In this example, the question is which of 11 films that contain cobalt has a net spin moment per atom of 1.13 μB, within 0.05 μB. We calculate the net spin moment per atom for one candidate at a time, using LDA in VASP. One detail to keep in mind is that the crystal structures were relaxed with PBEsol before these calculations were made.

Before we start, let's look at the density of states near the Fermi level of each candidate, as found in earlier calculations.

| candidate | crystal structure | film | DOS within 0.2 eV of the Fermi level (states/eV per atom) |
|---|---|---|---|
| CoPt(11-20) | WC type | 8.0 Å | 1.463 |
| CoNi(11-20) | WC type | 7.4 Å | 1.476 |
| Al2CoAg(110) | P4/mmm | 8.0 Å | 0.491 |
| Zn2Co3Pt15(111) | – | 11 Å, Zn at the surface | 1.355 |
| TiCo3(111) | – | 8 Å, Co at the surface | 1.393 |
| CaCo2As2(101) | I4/mmm | 11.0 Å | 0.758 |
| FeCo(010) | Cmmm | 10.0 Å | 1.117 |
| AlCoRu(001) | Cmcm | 10.6 Å | 1.269 |
| Co3Si(0001) | P6_3/mmc | 7.9 Å | 1.513 |
| CrCo2Si(110) | Heusler | 7.9 Å | 1.166 |
| Co3Si2(11-20) | P-6m2 | 3.8 Å | 1.097 |

Among films that contain cobalt, those with a higher density of states near the Fermi level have mostly shown a larger net spin moment per atom in earlier results. That rule guides the choice here.

The first candidate is CoNi(11-20), and its net spin moment per atom comes out as 1.21 μB.

Because the result is too high, we choose TiCo3(111), whose density of states near the Fermi level of 1.393 states/eV per atom is lower. Its result is 0.62 μB.

A straight line through the last two results puts the target at a density of states near the Fermi level of about 1.465 states/eV per atom. Among the crystals left, CoPt(11-20) comes nearest (1.463 states/eV per atom), and it gives 1.13 μB.

This crystal matches the target, which ends the search after three runs.